Search among crystals that contain aluminium for a specified minimum direct gap

For 13 crystals that contain aluminium, the task is to find one whose minimum direct gap equals 1.19 eV within 0.10 eV, by calculating the minimum direct gap of single candidates in GPAW with r2SCAN. These calculations start from structures relaxed with a different method, PBEsol. The mean atomic mass of each candidate is already known and is listed below.

```
candidate  structure  mean atomic mass (u)
Al2GaInN4         Cm                  36.8
AlGa2As2P      I-4m2                  57.9
AlGa5N6           Cm                  38.3
AlGa2As2P         C2                  57.9
Al3GaO6           R3                  24.7
YAlO3           P3m1                  32.8
ScAlN2        P4/mmm                  25.0
ScAlGaN3        P3m1                  30.6
AlGa2N3         P3m1                  34.7
GaAl3N4           Cm                  25.8
Al3Sb2P        I-4m2                  59.2
Al2GaP3         Imm2                  36.1
Al3InO6           Cm                  29.2
```

Among crystals that contain aluminium, a higher mean atomic mass has mostly been found together with a smaller minimum direct gap in earlier results, and the search is guided accordingly. Al3InO6 was calculated first and yielded 2.33 eV. To bring the value down, the search moved to a higher mean atomic mass: Al2GaInN4, with 36.8 u, gave 2.21 eV. Since the value was above the target, AlGa5N6 was tried next, with a higher mean atomic mass of 38.3 u. The result was 2.87 eV. The value obtained for AlGa5N6 runs counter to the rule of thumb, indicating that the mean atomic mass is not all that matters. The search is therefore continued. As the last result is too high, AlGa2As2P (I-4m2), with a higher mean atomic mass (57.9 u), was calculated next and gave 1.84 eV. As the last result is too high, Al3Sb2P, with a higher mean atomic mass (59.2 u), was calculated next and gave 1.20 eV. The target of 1.19 eV is thereby met within the tolerance, and this crystal is identified as the one sought.